The question is which pressure brings the lattice parameter a of Nb2Si3C5 (R3m) to 3.132 Å, within 0.002 Å. Each run uses LDA in SIESTA. Only the settings 0, 2, 4 and 6 GPa are available for runs.

The search starts at 0 GPa and gets 3.153 Å. The value so far is too high. Since pressure usually shortens the lattice parameters, the next run uses 2 GPa, which gives 3.142 Å. A linear estimate from the last two runs puts the target near 3.8 GPa. The closest setting, 4 GPa, yields 3.131 Å. That is close enough to 3.132 Å, within tolerance, so no further run is made.